# Tuning the density of HfTa3C4 (Pm-3m) by pressure

Using VASP with r2SCAN, we search for the pressure giving HfTa3C4 (Pm-3m) a density of 14.31 g/cm³, within 0.02 g/cm³. We can run at 0, 2.5, 5 and 7.5 GPa only.

The first run, at 0 GPa, gives 13.99 g/cm³. The value so far is too low. Since pressure raises the density, the next run uses 5 GPa, which gives 14.21 g/cm³. From a straight line through the two latest results, the target should lie near 7.3 GPa. The closest setting, 7.5 GPa, gives 14.31 g/cm³. Since this falls within the tolerance, no further run is needed.